Goal: a volume per atom of 10.95 Å³ for TaVH (Cm), within 0.01 Å³, by varying the biaxial strain in the (001) plane. All runs use PBEsol in Quantum ESPRESSO 7.5. Only the settings -3, -2, -1 and 0 % are available for runs.

The first run, at 0 %, gives 11.01 Å³. With the value too high, the search moves toward -2 % because stretching a crystal usually gives it more volume. That run gives 10.86 Å³. Drawing a straight line through the last two runs puts the target at about -0.8 %. The run at -1 %, nearest to it, gives 10.95 Å³. That is close enough to 10.95 Å³, and no further runs are made.